## Search over pressure for a target elastic constant C44 in TiB2 (P6/mmm)

For TiB2 (P6/mmm), the goal is an elastic constant C44 of 300 GPa within 1 GPa, and the pressure that gives it is sought through PBEsol calculations in VASP. Runs are possible at 0, 2.5, 5 and 7.5 GPa only, so the answer has to be one of these settings.

The first run, at 0 GPa, gives 276 GPa. A value below the target came from the very first run, which used an extreme setting. Only the settings on the opposite side are left, and 2.5 GPa is tried next, giving 284 GPa.

The last two runs, joined by a straight line, point to about 7.5 GPa. The run is made at 7.5 GPa, the nearest available setting, with a result of 300 GPa. Here the target of 300 GPa is met within the tolerance, after three runs in total.